We look for a crystal with a minimum optical phonon frequency of 29.17 cm⁻¹, allowing 2.00 cm⁻¹. There are 11 candidates, all crystals that contain chlorine. The calculations use r2SCAN in the unnamed plane-wave code, one candidate at a time. Each candidate's mean atomic mass is known in advance. It is given below.

```
candidate  structure  mean atomic mass (u)
Hg3S2Cl2       I2_13                   105
BaSrSbCl      P4/mmm                    96
LiCuBrCl        P3m1                    46
RbKCl2        P4/mmm                    49
Na3ClO         Pm-3m                    24
Ag5PS4Cl2       Amm2                    64
Cd2AsCl          R3m                    84
K2ICl         P4/mmm                    60
Li5NCl2         R-3m                    15
Cs2ZrCl6       Fm-3m                    63
Ca4ClF7           Pm                    27
```

The rule for crystals that contain chlorine is simple. A higher mean atomic mass mostly comes with a lower minimum optical phonon frequency. So mean atomic mass guides the search.

The first candidate is Na3ClO. Its minimum optical phonon frequency comes out as 78.37 cm⁻¹. That is too high. So a crystal with a higher mean atomic mass is next: Cd2AsCl, with 84 u. It gives 28.71 cm⁻¹. This is the crystal we were looking for.